Here we look for a crystal among 14 crystals of space group Pm with a mean nearest-neighbour distance of 2.47 Å, within 0.03 Å, calculating the mean nearest-neighbour distance with MACE-MPA-0+D3(BJ) in MACE candidate by candidate. The table below gives the known mean atomic mass for each candidate.

```
candidate       mean atomic mass (u)
WMoS4                          68.01
Mg2CdSn5O8                     55.16
LiInBiSb7Te14                 123.73
Si2Ge3SnN8                     36.06
In8Te2Se5S                    100.04
ZrHfTiPb3O9                    72.21
Mg2ZnCd5O8                     50.25
AlGa2In5Te3Se5                 94.89
Li6AsPO8                       17.22
GaIn5Sb3AsP2                   95.50
ZrZnAl2N4                      33.32
Zn2CdHgSe4                     94.96
WMo3Te2Se3S3                   88.33
Al3Ga5In2N10                   39.96
```

As a guide, earlier results show that crystals of space group Pm with a higher mean atomic mass mostly have a larger mean nearest-neighbour distance.

The first crystal calculated is GaIn5Sb3AsP2. Its mean nearest-neighbour distance is 2.61 Å. To bring the value down, a crystal with a lower mean atomic mass is needed. AlGa2In5Te3Se5, with a mean atomic mass of 94.89 u, gives 2.62 Å. This does not follow the rule of thumb: AlGa2In5Te3Se5 moves away from the target. Other factors besides the mean atomic mass play a part, so more candidates are tried. To bring the value down, a crystal with a lower mean atomic mass is needed. WMo3Te2Se3S3, with a mean atomic mass of 88.33 u, gives 2.49 Å. That matches 2.47 Å within the tolerance, so this crystal is the one sought, found after three runs.